This section searches 12 crystals that contain barium for a crystal with a longitudinal speed of sound of 5.22 km/s, to within 0.10 km/s. Each candidate in turn is calculated in the unnamed plane-wave code with PBE. The table that follows lists the volume per atom of each candidate, taken from earlier calculations.

| candidate | structure | volume per atom (Å³) |
|---|---|---|
| Ba2TiPbO6 | P4mm | 14.92 |
| BaCa5 | C2/m | 45.28 |
| BaHfAl2O6 | P4/mmm | 10.69 |
| BaSrHf2O6 | Cmmm | 14.52 |
| BaSrHfTiO6 | F-43m | 13.55 |
| Ba3SrO4 | Pm-3m | 20.71 |
| Ba2Hf2S5O | I4/mmm | 23.27 |
| BaSr3Si8 | R32 | 24.03 |
| KBa4Sb3O | I4/mcm | 37.10 |
| Ba2Cd2BiAsF2 | P2_1/m | 25.81 |
| BaSi2 | P4_332 | 25.61 |
| BaO2 | I4/mmm | 16.98 |

Among crystals that contain barium, a larger volume per atom has mostly gone together with a lower longitudinal speed of sound in earlier results, and the search makes use of this.

For KBa4Sb3O, the first candidate, the calculation gives 3.12 km/s. With the last value too low, Ba3SrO4 is taken next, as its volume per atom (20.71 Å³) is smaller. The calculation yields 4.68 km/s. A straight line through the last two results puts the target at a volume per atom of about 15.04 Å³. Of the crystals left, Ba2TiPbO6 comes nearest, at 14.92 Å³, and gives 5.19 km/s. The crystal sought is therefore this one, found within the tolerance of the target after three runs.